### Finding the biaxial strain in the (001) plane that gives AlGa2Sb3 (Imm2) a target density

This search asks at which biaxial strain in the (001) plane the density of AlGa2Sb3 (Imm2) reaches 4.87 g/cm³, within 0.01 g/cm³. PET-MAD-S 1.6 calculations in UPET 0.3.1 answer it. For this question, the data set offers runs at 0, +1.2, +2.4 and +3.6 % and nowhere else.

At 0 %, the first calculation yields 5.05 g/cm³. The current value is too high, and stretching a crystal usually lowers its density. The search therefore continues with +2.4 %, where it finds 4.94 g/cm³. A linear estimate from the last two runs puts the target near +3.9 %. We run at +3.6 %, the closest setting available, and obtain 4.87 g/cm³. That matches the target of 4.87 g/cm³ within the tolerance, and the search ends after three runs.